### Finding among crystals of space group R3m a crystal with a given band gap

Among 13 crystals of space group R3m, the workflow searches for one with a band gap of 3.5 eV within 0.2 eV. The band gap is obtained from HSE06@PBE calculations in GPAW, one candidate at a time. Before these calculations, the structures had been relaxed with a different method, r2SCAN. The search is guided by the mean atomic mass, which is known for each candidate and listed here.

| candidate | mean atomic mass (u) |
|---|---|
| RbSe3Cl | 72 |
| AgCNO | 37 |
| Mg3Zn4HgS8 | 49 |
| MgCdSe2 | 74 |
| GeTe | 100 |
| InAlSb2 | 96 |
| LiCNO | 12 |
| KIO3 | 43 |
| AlInO3 | 38 |
| LaAlO3 | 43 |
| AlGaAsP | 51 |
| Sn4SeSO6 | 57 |
| KSiAsO | 40 |

Earlier results for crystals of space group R3m show that those with a higher mean atomic mass mostly have a smaller band gap. The next candidate is chosen with this in mind.

The first candidate is AlGaAsP, with a calculated band gap of 2.0 eV.

Because the value is too low, the search turns to AgCNO, which has a lower mean atomic mass (37 u). The calculation gives 3.4 eV.

The search is complete after two runs, because this crystal matches the target within the tolerance.